We want to find the pressure at which the lattice parameter a of VNi2 (Immm) comes to 2.4935 Å, to within 0.0009 Å, using PET-OMAD-S calculations in UPET. We can run the calculation at 0, 1.5, 3 and 4.5 GPa, but not at settings between these values.

The search begins at 3 GPa, with a result of 2.4818 Å. Our current value was too low. Physics helps here: pressure usually shortens the lattice parameters. That fixes the side of the next setting, 1.5 GPa, and the run there gave 2.4878 Å. Taking a straight line through the last two runs, we expect the target near 0.1 GPa. The run at 0 GPa, the nearest setting available, gives 2.4940 Å. The target is met at 0 GPa with 2.4940 Å. In total the search needed three runs.

The table below lists all runs described above, in the order in which they were made.

| pressure (GPa) | a (Å) |
|---|---|
| 3 | 2.4818 |
| 1.5 | 2.4878 |
| 0 | 2.4940 |